Among 10 crystals that contain gallium, we search for one with a band gap of 4.20 eV within 0.10 eV, calculating each candidate separately with HSE06 in VASP 6.6.1. Before these calculations, all structures were relaxed with a different method, r2SCAN.

For every candidate, the mean atomic mass is known in advance:

| candidate | structure | mean atomic mass (u) |
|---|---|---|
| Ga2O3 | Ia-3 | 37.5 |
| GaN | R3m | 41.9 |
| ScGa2In3N6 | C2 | 51.1 |
| AlGa5Sb6 | P3m1 | 92.2 |
| Ga2SbAs2P | Imm2 | 73.7 |
| Al2GaInSb4 | R3m | 90.7 |
| Ga2AsN | R3m | 57.1 |
| Ga3In2Sb5 | Imm2 | 104.8 |
| Ga4As3P | P-43m | 66.8 |
| GaInS2 | I4/mcm | 62.2 |

To guide the choice, we use a trend from earlier results for crystals that contain gallium: those with a higher mean atomic mass mostly have a smaller band gap. We begin with GaN and obtain 3.12 eV. Too low, then. Next is Ga2O3, whose mean atomic mass of 37.5 u is lower, and it yields 4.26 eV. This is the crystal we were looking for, so the search ends.